The question is at what share of Sn replaced by Ge the density of SiSnC2 (R3m) reaches 5.261 g/cm³, to within 0.040 g/cm³. It is answered by calculations with PBEsol in VASP. We can run at 0, 25, 50, 75 and 100 % and at no other settings.

First run at 50 %: 5.085 g/cm³. Too low so far. A second run at 100 % is needed to see which way to move. Result: 4.662 g/cm³. A straight line through the last two runs reaches the target at about 29 %. The nearest setting available is 25 %, which gives 5.268 g/cm³. That is within the tolerance of the target, so the search stops here after three runs.

Table of runs below, listed in the order they were carried out.

```
share replaced (%)  density (g/cm³)
50                            5.085
100                           4.662
25                            5.268
```